The aim is to find, among 9 crystals of space group Pm, a crystal whose band gap is 1.055 eV within 0.100 eV. Each candidate is calculated in turn with revPBE+D3(BJ) in CP2K 2026.2.

Each candidate comes with a known mean atomic mass:

| candidate | mean atomic mass (u) |
|---|---|
| Cd4Te2SeS | 101.98 |
| AlInBiAs | 106.43 |
| Zn3CdO4 | 46.57 |
| Si3Ge3N8 | 29.59 |
| AlInSbAs | 84.62 |
| SiGe5N8 | 35.95 |
| Hg4Te2SeS | 146.07 |
| AlInPBr | 63.17 |
| AlGa2InAsP3 | 56.14 |

For crystals of space group Pm, earlier results show that the band gap is mostly smaller when the mean atomic mass is higher, so the next candidate is chosen with that in mind.

1. Hg4Te2SeS comes first. Its band gap is 0.000 eV.
2. Too low, so the search moves to a lower mean atomic mass. AlInBiAs, at 106.43 u, gives 0.000 eV.
3. Since the value is too low, AlInSbAs follows, with its lower mean atomic mass of 84.62 u. The result is 0.241 eV.
4. The value falls short, so the next candidate has a lower mean atomic mass: AlGa2InAsP3 (56.14 u), giving 1.049 eV.

This crystal meets the target within the tolerance, which ends the search.